**Finding the share of Bi replaced by As that gives Ca4Bi2O (I4/mmm) a target lattice parameter a**

We look for the share of Bi replaced by As at which Ca4Bi2O (I4/mmm) has a lattice parameter a of 4.557 Å, within 0.010 Å, and run SevenNet-l3i5+D3(BJ) calculations in SevenNet 0.13.0 to find it. A run is possible at 0, 25, 50, 75 and 100 %, and at no setting in between or beyond.

At 100 %, the first calculation yields 4.503 Å. A value that is too low at the outermost setting leaves only one direction open. The search therefore tries 50 % next and obtains 4.600 Å. From a linear estimate through the last two points, the target lies near 72 %. We take 75 %, the nearest setting, and get 4.551 Å. The target, 4.557 Å, is reached within the tolerance, and the search stops.